Here we look for the biaxial strain in the (0001) plane at which the volume per atom of GaSe (P6_3mc) equals 23.670 Å³, within 0.080 Å³, based on PBE+D3(BJ) calculations in the unnamed code. Runs are available only at the following settings: -2.4, -1.2, 0, +1.2 and +2.4 %.

The search starts at 0 %, which gives 24.500 Å³. So far the result is too high. It is known that stretching a crystal usually gives it more volume, which points the search toward -1.2 %. That run gives 24.076 Å³. The last two runs, joined by a straight line, give an estimate of about -2.3 %. The next run therefore goes to -2.4 %, the nearest available setting, giving 23.645 Å³. The run at -2.4 %, with 23.645 Å³, meets the target. The search needed three runs.